### Tuning TaN (I4_1md) to a chosen density by varying the biaxial strain in the (110) plane

For TaN (I4_1md), we look for the biaxial strain in the (110) plane at which the density comes to 15.365 g/cm³ within 0.020 g/cm³. All runs use r2SCAN and are done in the unnamed plane-wave code. Runs can be done at -1.5, -1, -0.5 and 0 %, but not at any setting in between or beyond.

Our starting point is -0.5 %, which gives 15.136 g/cm³. The value we have is too low, and we know that stretching a crystal usually lowers its density. That points us to -1 %. This run gives 15.250 g/cm³. A straight line through the last two runs reaches the target at about -1.50 %. The nearest available setting is -1.5 %, which gives 15.364 g/cm³. That falls close enough to 15.365 g/cm³, and the search is done.